A density of 10.199 g/cm³, to within 0.200 g/cm³, is wanted from among 13 crystals that contain niobium. The density is worked out in UPET 0.3.1 with PET-MAD-S 1.6, one crystal at a time.

Below are the candidates and their already known mean atomic mass.

| candidate | structure | mean atomic mass (u) |
|---|---|---|
| Ta2Nb2P3N | C2 | 81.83 |
| NbRuMoC | P-6m2 | 75.48 |
| Hf3NbN4 | Cmmm | 85.55 |
| Nb2W3Mo | P3m1 | 138.88 |
| HfTiNbN3 | Imm2 | 60.21 |
| NbS | I4_1md | 62.48 |
| Ta4NbP5 | P-6m2 | 97.16 |
| ZrHf2NbSi4 | Pmm2 | 81.68 |
| TaNb2N3 | P-62m | 68.13 |
| ZrNbN2 | Fd-3m | 53.04 |
| NbV3Rh12 | Im-3m | 92.54 |
| Ta2NbMo2C5 | I4/mmm | 70.68 |
| Nb2W3 | C2/m | 147.47 |

Earlier results for crystals that contain niobium show that those with a higher mean atomic mass mostly have a higher density. This guides the choice here, though the rule is drawn from crystals that contain niobium only.

The search starts with Hf3NbN4, whose density comes out at 12.403 g/cm³. Above the target, so the search moves to a lower mean atomic mass. HfTiNbN3, with 60.21 u, gives 9.342 g/cm³. Linear estimate from the last two results: a mean atomic mass of about 67.30 u. The closest remaining candidate is TaNb2N3, at 68.13 u. It gives 10.383 g/cm³. The crystal matches the target of 10.199 g/cm³, so no further crystals need checking.